The task is to find the pressure that brings the mean nearest-neighbour distance of BeSe (zinc blende) to 2.20 Å, within 0.01 Å. Each run uses GFN1-xTB in tblite. Only the settings 0, 3, 6 and 12 GPa are available for this search.

At 6 GPa, the first calculation gives 2.18 Å.
The current value is too low. It is known that pressure usually brings the atoms closer together. This points the search to 0 GPa, and the run there gives 2.23 Å.
A straight line through the last two runs reaches the target at about 3.6 GPa. The nearest available setting is 3 GPa, and it gives 2.20 Å.
With this result inside the tolerance, the search concludes after three runs.